Selection by mean nearest-neighbour distance among crystals of space group Pm

The mean nearest-neighbour distance of 11 crystals of space group Pm is calculated one candidate at a time, with GFN1-xTB in tblite 0.8.0, until one comes within 0.020 Å of 2.457 Å.

Known values of the mean atomic mass for all candidates are given in the table.

| candidate | mean atomic mass (u) |
|---|---|
| W3MoSe3S5 | 87.1 |
| Al3Ga3As5N | 56.6 |
| Al10SbAsP8 | 35.7 |
| Ga5In3As8 | 80.8 |
| Al4SbAsP2 | 45.8 |
| AlGa3As3P | 61.5 |
| B12BiSb2As3P6 | 41.4 |
| Al2GaInP4 | 45.3 |
| ZrSi5N8 | 24.6 |
| Nb2Mo2SeS5 | 61.7 |
| ScGa3In2N6 | 47.3 |

For crystals of space group Pm, a higher mean atomic mass has in earlier results usually been accompanied by a larger mean nearest-neighbour distance. The next candidate was selected accordingly.

The first candidate is Al2GaInP4, with a calculated mean nearest-neighbour distance of 2.411 Å. This result is too low, so a crystal with a higher mean atomic mass is taken next: ScGa3In2N6, with 47.3 u. It gives 1.975 Å. The calculation for ScGa3In2N6 moved the result away from the target, in contradiction to the rule of thumb. The mean atomic mass alone does not decide the outcome, and further candidates are calculated. Since the result is too low, W3MoSe3S5 is chosen next for its higher mean atomic mass of 87.1 u. Its calculated value is 2.445 Å. This crystal is therefore the one sought.